The task is to find, among 12 crystals that contain silicon, one whose density is 4.846 g/cm³ to within 0.300 g/cm³. Each candidate is calculated in turn with SevenNet-0 in SevenNet. We do know one thing in advance: the mean atomic mass of each candidate, listed below.

| candidate | structure | mean atomic mass (u) |
|---|---|---|
| BaHfFe2Si2 | P4mm | 81 |
| SiGeO4 | P6_3mc | 27 |
| ZrSi3C4 | P3m1 | 28 |
| Si4Ge6SnPb | Cm | 73 |
| MgSiSe3 | R-3 | 58 |
| Pt4Si3Ge | Pm | 117 |
| Si3Sn6Pb | Cm | 100 |
| YInSiGeO7 | P1 | 38 |
| Pt4Si3Ge3 | Pm | 108 |
| TiNiSi | Pnma | 45 |
| Ta2VRu3Si3 | Amm2 | 89 |
| Si5Sn2C | Cm | 49 |

The search is guided by a trend seen in earlier results for crystals that contain silicon, where a higher mean atomic mass mostly goes with a higher density.

Our first calculation is for BaHfFe2Si2, with a result of 6.663 g/cm³. To bring the result down, we pick a crystal with a lower mean atomic mass, namely MgSiSe3 at 58 u. The calculation gives 4.411 g/cm³. To bring the result up, we pick a crystal with a higher mean atomic mass, namely Si4Ge6SnPb at 73 u. The calculation gives 4.860 g/cm³. So this crystal fits the target within the tolerance, and we stop here.